The question here is which of 8 crystals of space group Amm2 that contain arsenic has a volume per atom of 25.2 Å³, within 0.3 Å³, where the volume per atom is calculated with r2SCAN+rVV10 in the unnamed code one candidate at a time. We already have the mean atomic mass for all candidates, and it is listed here.

| candidate | mean atomic mass (u) |
|---|---|
| AlGa3Sb3As | 84.54 |
| GaInAs2 | 83.60 |
| Ga4As3P | 66.83 |
| Al4As3P | 45.46 |
| In4As3P | 89.38 |
| B4AsN3 | 20.02 |
| Ga3InSb3As | 95.52 |
| GaB2As2P | 45.36 |

The choice is guided by a pattern seen in earlier results for crystals of space group Amm2 that contain arsenic: a higher mean atomic mass mostly comes with a larger volume per atom. Starting with In4As3P, the volume per atom is 27.4 Å³. The target lies below this value. The next crystal should have a lower mean atomic mass, and GaInAs2, at 83.60 u, is chosen. Its result is 25.2 Å³. This crystal therefore fulfils the search, which ends after two runs.